# Finding the biaxial strain in the (11-20) plane that gives Al2GaIn3N6 (P3m1) a chosen density

We want to find the biaxial strain in the (11-20) plane at which Al2GaIn3N6 (P3m1) has a density of 5.73 g/cm³, within 0.02 g/cm³. To find it, we use calculations with PET-OMat-S, carried out in UPET. Calculations are available only at the following settings: -2.4, -1.2, 0, +1.2 and +2.4 %.

We start at 0 % and obtain 5.67 g/cm³. The value so far is too low. Since stretching a crystal usually lowers its density, the next setting should lie on the side this indicates, so we try -1.2 %. It gives 5.76 g/cm³. No available setting meets the target. The neighbouring settings -1.2 % and 0 % give results on either side of 5.73 g/cm³, yet both fall outside the tolerance. The nearest is -1.2 %, with 5.76 g/cm³, and linear interpolation between the two places the target at about -0.8 %.